Screening crystals of four elements for a target isotopically pure lattice thermal conductivity at 300 K

We have 11 crystals of four elements and want the one with an isotopically pure lattice thermal conductivity at 300 K of 28.64 W/(m K), allowing 0.60 W/(m K). The isotopically pure lattice thermal conductivity at 300 K is calculated with PET-MAD-S 1.6+D3(BJ) in UPET 0.3.1 for one candidate at a time.

Earlier calculations give the transverse speed of sound of each candidate, listed in the table below.

<table>
<tr><th>candidate</th><th>structure</th><th>transverse speed of sound (km/s)</th></tr>
<tr><td>SiSn2PbO8</td><td>Cmmm</td><td>3.7</td></tr>
<tr><td>MgCd4Te3Se2</td><td>R3m</td><td>1.6</td></tr>
<tr><td>Cd4HgTe3Se2</td><td>R3m</td><td>1.5</td></tr>
<tr><td>CaAlPO</td><td>P6_3mc</td><td>4.3</td></tr>
<tr><td>Zn2CdHgS4</td><td>R3m</td><td>1.9</td></tr>
<tr><td>HfSiSn2O8</td><td>Cmmm</td><td>4.1</td></tr>
<tr><td>CaAlSbO</td><td>P6_3mc</td><td>3.0</td></tr>
<tr><td>CaAlAsO</td><td>P6_3mc</td><td>3.6</td></tr>
<tr><td>Li2Zn2AsP</td><td>P-4m2</td><td>3.5</td></tr>
<tr><td>Zn2CdHgSe4</td><td>R3m</td><td>1.8</td></tr>
<tr><td>SiGeSn2O8</td><td>Cmmm</td><td>4.5</td></tr>
</table>

Earlier results for crystals of four elements show that those with a higher transverse speed of sound mostly have a higher isotopically pure lattice thermal conductivity at 300 K. We use this to guide the choice.

The first candidate is CaAlSbO, and its isotopically pure lattice thermal conductivity at 300 K comes out as 4.76 W/(m K).

The result is below the target. We therefore pick a crystal with a higher transverse speed of sound, SiGeSn2O8 (4.5 km/s), and get 28.94 W/(m K).

We are within the tolerance now, so the search stops here with this crystal after two runs.